# Matching a desired formation energy within a set of crystals of space group Pmm2

Among 11 crystals of space group Pmm2, one with a formation energy of -1.9389 eV/atom (tolerance 0.0800 eV/atom) is sought. Candidates are calculated one after the other with PBE in CP2K. Earlier calculations provide the mean nearest-neighbour distance for every candidate, as summarised below.

```
candidate     mean nearest-neighbour distance (Å)
CoPdSiGe                                     2.40
Zn4Te2SeS                                    2.50
BaTi2PbO6                                    2.04
HfNbSiGe                                     2.66
Zr2HfTiN4                                    2.24
YScAlInN4                                    2.21
Sn2Pb2TeSeS2                                 2.92
ZrTa3Nb2Sn2                                  2.72
ScZrTaV                                      2.87
Ba2ZnGeO5                                    2.08
ZnCd3Te2SeS                                  2.61
```

In earlier results for crystals of space group Pmm2, crystals with a larger mean nearest-neighbour distance were mostly found to have a higher formation energy. This is taken into account when selecting the next candidate.

The search begins with ZnCd3Te2SeS. Its calculated formation energy is -0.5371 eV/atom. Since the value is too high, the next candidate is Ba2ZnGeO5, with a smaller mean nearest-neighbour distance of 2.08 Å. Its result is -1.9360 eV/atom. Since this is within the tolerance of the target, no further crystals need to be examined.